The question is which of 12 crystals that contain sulfur has an effective electron mass of 0.514 mₑ, within 0.020 mₑ. I calculated the effective electron mass for one candidate at a time, with r2SCAN in VASP. Before these calculations, the structures were relaxed with r2SCAN+rVV10.

Earlier calculations give the band gap of each candidate. Here they are:

| candidate | structure | band gap (eV) |
|---|---|---|
| BePbS2 | P3m1 | 0.92 |
| Ge4TeSeSO | Pm | 0.61 |
| Pb4Sb2Te2S5 | R-3m | 0.47 |
| PbSnS2 | P3m1 | 0.93 |
| MgSnS2 | P4/nmm | 0.74 |
| Ge4TeSeS2 | Pm | 0.78 |
| Ga3AsSeS2 | Cm | 0.34 |
| In2Ge2S5 | P-3m1 | 0.55 |
| Pb3SO6 | Cmcm | 3.09 |
| GeSnS3 | P2_1/c | 1.67 |
| CdSn5S6 | Pm | 0.73 |
| ZnPbS2 | P3m1 | 1.00 |

For crystals that contain sulfur, earlier results link the two properties. Those with a larger band gap mostly have a larger effective electron mass. I picked candidates on that basis.

1. PbSnS2 came first. Its effective electron mass is 0.535 mₑ.
2. That is too high. So the next candidate has a smaller band gap: BePbS2, at 0.92 eV. It gives 0.514 mₑ.

So this is the crystal that meets 0.514 mₑ.